Searching crystals of space group R-3m for a target elastic constant C33

We look for an elastic constant C33 of 62.38 GPa, within 9.00 GPa, among 8 crystals of space group R-3m. One crystal is calculated at a time. The method is PET-OMat-S, and the program is UPET. The following values of the volume per atom were calculated earlier. There is one per candidate.

| candidate | volume per atom (Å³) |
|---|---|
| Al4NiRu | 16.078 |
| Co3Pb2 | 17.047 |
| CrCo3 | 10.837 |
| Y4Se3 | 25.869 |
| Mn2Ni3O5 | 10.214 |
| InAgSe2 | 23.032 |
| K5AuSb2 | 37.995 |
| BaAlAg2 | 27.385 |

Earlier results for crystals of space group R-3m show a trend. Those with a larger volume per atom mostly have a lower elastic constant C33. This trend guides the choice of candidates.

The first candidate is Mn2Ni3O5. Its elastic constant C33 comes out as 282.08 GPa. The last result is too high. A larger volume per atom should help, so BaAlAg2 (27.385 Å³) is calculated. It gives 62.23 GPa. This crystal is the one that was searched for.